Search among crystals of three elements for a specified maximum zone-centre phonon frequency without LO shift

We sought, among 11 crystals of three elements, a crystal with a maximum zone-centre phonon frequency without LO shift of 750.8 cm⁻¹, within 20.0 cm⁻¹. The maximum zone-centre phonon frequency without LO shift was calculated for one candidate at a time with PET-OMat-S in UPET. For reference, the values of mean nearest-neighbour distance obtained in earlier calculations are summarised below for all candidates.

<table>
<tr><th>candidate</th><th>structure</th><th>mean nearest-neighbour distance (Å)</th></tr>
<tr><td>CoNi2Sn</td><td>Heusler</td><td>2.5732</td></tr>
<tr><td>MnSiO4</td><td>Cmmm</td><td>1.8197</td></tr>
<tr><td>PrCu3C2</td><td>P6/mmm</td><td>2.3049</td></tr>
<tr><td>Sn2PbSe3</td><td>P-3m1</td><td>3.0421</td></tr>
<tr><td>Fe2CoSi</td><td>F-43m</td><td>2.4299</td></tr>
<tr><td>Co5AuSn6</td><td>P-3m1</td><td>2.5630</td></tr>
<tr><td>ZnSnAs2</td><td>P-4m2</td><td>2.5360</td></tr>
<tr><td>NbNiSi4</td><td>R-3m</td><td>2.3750</td></tr>
<tr><td>Cu2GeSe3</td><td>Imm2</td><td>2.4175</td></tr>
<tr><td>Ge2SnN4</td><td>Pm</td><td>1.8825</td></tr>
<tr><td>Al8Si3C3</td><td>Cm</td><td>2.1522</td></tr>
</table>

Among crystals of three elements, a larger mean nearest-neighbour distance has in earlier results mostly gone with a lower maximum zone-centre phonon frequency without LO shift. The selection of candidates was guided accordingly. The calculation for PrCu3C2, the first candidate, gives 320.3 cm⁻¹. The value lies below the target. The next candidate, MnSiO4, has a smaller mean nearest-neighbour distance of 1.8197 Å and yields 811.7 cm⁻¹. A linear estimate from the two most recent results places the target near a mean nearest-neighbour distance of 1.8798 Å. The nearest remaining candidate is Ge2SnN4, with 1.8825 Å, which yields 842.8 cm⁻¹. The result for Ge2SnN4 moved away from the target, contrary to the rule of thumb, so the mean nearest-neighbour distance is evidently not the only factor. Since the result is too high, a candidate with a larger mean nearest-neighbour distance was selected, namely Al8Si3C3 (2.1522 Å), which gives 761.3 cm⁻¹. Its value matches the target of 750.8 cm⁻¹ within the tolerance, so this is the crystal being looked for.